The goal is a mean nearest-neighbour distance of 2.509 Å, within 0.001 Å, for HfTi3Si8 (Amm2). The setting to adjust is the biaxial strain in the (100) plane, and each run uses PBE in VASP. Runs can only be set up at the following settings: -3, -2, -1 and 0 %.

The first run, at 0 %, gives 2.515 Å.

So far the result is too high, and it is known that stretching a crystal usually moves its atoms apart. The search therefore continues with -2 % and obtains 2.505 Å.

Next, a linear estimate from the last two runs gives about -1.2 %, so the run is made at -1 %. It gives 2.509 Å.

With this, the result is within the tolerance and we stop after three runs.